The question considered is which of 10 single layers reaches an electron affinity of 4.440 eV, with a tolerance of 0.060 eV. The electron affinity is computed candidate by candidate, with PBEsol in VASP.

For reference, the band gaps of the candidates, taken from earlier calculations, are as follows.

```
candidate,band gap (eV)
ZrTi2S6,0.2
Al6Se5S,2.0
LiBr,5.4
MnCdBr2Cl2,1.8
Ge2Bi2Te5,0.9
Bi6Te6SeS2,0.9
CdGeBr6,1.6
ZrHf4TiS12,0.7
MnCdBr4,1.6
ZnHgBr4,2.0
```

The search draws on a tendency seen in earlier results for single layers, where those with a larger band gap mostly have a smaller electron affinity.

For Al6Se5S, the first crystal calculated, the electron affinity is 3.959 eV. Since the result is below target, CdGeBr6 is chosen for its smaller band gap of 1.6 eV. It gives 5.339 eV. A linear estimate from the last two results places the target near a band gap of 1.9 eV. The closest remaining candidate is MnCdBr2Cl2, at 1.8 eV, which yields 4.382 eV. The result is close enough to 4.440 eV, so this is the crystal that was looked for. The search took three runs.